The task was to find which of 10 crystals that contain germanium had a formation energy of -1.821 eV/atom, within 0.060 eV/atom. The formation energy was calculated with PBE+D3 in SIESTA for one candidate at a time. The following table lists the candidates with their mean atomic mass, which did not need to be calculated.

```
candidate	structure	mean atomic mass (u)
Si3GeAs4O2	P1	49
Zn2SiGeN4	Pc	36
ZnBeGe2As2P2	C2	54
Cs2GeF6	Fm-3m	50
CaMgGe	half-Heusler	46
BeGeAsP	I2_12_12_1	47
Li2CdGeO4	C222_1	33
SiGe3As4O2	P1	58
Ge2As2O	Cmc2_1	62
Zn4Si2GeSnN8	P1	39
```

Among crystals that contain germanium, a higher mean atomic mass had mostly come with a higher formation energy in earlier results, so this trend was followed when picking candidates.

I started with Zn2SiGeN4, which gave -0.666 eV/atom. This was too high, so a crystal with a lower mean atomic mass was chosen next: Li2CdGeO4, whose mean atomic mass was 33 u. It gave -1.786 eV/atom. This identified the crystal that had been sought, so no more candidates were checked.